We search 13 crystals of space group I-42m that contain tellurium for a band gap of 1.154 eV within 0.040 eV, calculating each candidate separately with PBE in Quantum ESPRESSO.

We already know the mean atomic mass of every candidate, as the following table shows.

```
candidate   mean atomic mass (u)
Mn2InCuTe4                  99.8
NaMn2InTe4                  94.8
Cu2HgSiTe4                 108.3
Mn2InAgTe4                 105.4
Zn4TeSe2S                   72.4
TiTl2CdTe4                 134.9
Mg4TeSe2S                   51.9
CdCu2SiTe4                  97.2
Tl2CdSnTe4                 143.8
Tl2CdGeTe4                 138.0
ZnCu2SiTe4                  91.4
LiMn2InTe4                  92.8
ZnGa2Te4                   102.2
```

Earlier results for crystals of space group I-42m that contain tellurium show that those with a higher mean atomic mass mostly have a smaller band gap. This guides the choice among the candidates.

The search begins with Tl2CdGeTe4, which gives 0.389 eV.

To raise the value, the next candidate is Mn2InAgTe4, with a lower mean atomic mass of 105.4 u. It gives 0.944 eV.

A linear estimate from the last two results places the target near a mean atomic mass of 93.1 u. The closest remaining candidate is LiMn2InTe4, at 92.8 u, which yields 1.127 eV.

The result falls within the tolerance of the target, so this crystal is the one sought, found after three runs.